At which pressure does the density of Hf2Ti3SiCN3 (Imm2) reach 8.09 g/cm³, within 0.02 g/cm³? We answer this with PET-OMAD-S calculations in UPET. The available settings are 0, 1.5, 3, 4.5 and 6 GPa. No other settings can be run.

At 3 GPa, the first run gives 7.85 g/cm³. The current value is too low, and pressure raises the density. We therefore try 4.5 GPa and get 7.94 g/cm³. A straight line through the last two runs reaches the target near 7.0 GPa. The closest available setting is 6 GPa, which gives 8.10 g/cm³. That is close enough to 8.09 g/cm³. The search stops after three runs.